My target is a mean nearest-neighbour distance of 2.389 Å for Co2Pt3Si10 (I4/mmm), with a tolerance of 0.002 Å. I vary the biaxial strain in the (001) plane and calculate each setting with PBEsol in VASP 6.6.1. I have set up calculations at -2.4, -1.2, 0, +1.2 and +2.4 % only. Settings between these values are not possible.

At 0 % I get 2.373 Å. The value so far was too low. Since stretching a crystal usually moves its atoms apart, I moved to +2.4 %, on the side this points to, and obtained 2.390 Å. This meets the target within the tolerance, so I concluded the search after two runs. The runs, interpolated, give about +2.26 % as the setting for exactly 2.389 Å.